# Crystals of four elements with a desired minimum direct gap

LDA calculations in GPAW 26.7.0, one candidate at a time, are used to find which of 11 crystals of four elements reaches a minimum direct gap of 2.0 eV within 0.1 eV. The calculations use structures previously relaxed with PBE+D3(BJ). For guidance, the mean atomic mass of each candidate is listed:

```
candidate   structure  mean atomic mass (u)
HfTiGe2O8        Pmm2                  41.6
Na2SnH6O6         R-3                  17.8
K2CaH2Br2      P4/mmm                  40.0
AuBiAsCl          R3m                 129.1
Ga3InTeSe3       P3m1                  86.1
GaIn3Se3S        P3m1                  85.4
NaNbSb2O6        P4mm                  45.5
GePbAsP           R3m                  96.4
In2BrClO2        Pmm2                  62.8
BiSbTe2Se         R3m                 133.0
GaB3P2N2         Pmm2                  24.0
```

Earlier results for crystals of four elements show that a higher mean atomic mass mostly goes with a smaller minimum direct gap, which guides the choice.

The first candidate, GePbAsP, gives 0.3 eV. The value is too low. K2CaH2Br2, with a lower mean atomic mass (40.0 u), gives 3.2 eV. Linear estimation suggests a mean atomic mass of about 63.3 u. Among those left, In2BrClO2 (62.8 u) is closest, with a result of 2.0 eV. This crystal is the one sought, and the search ends.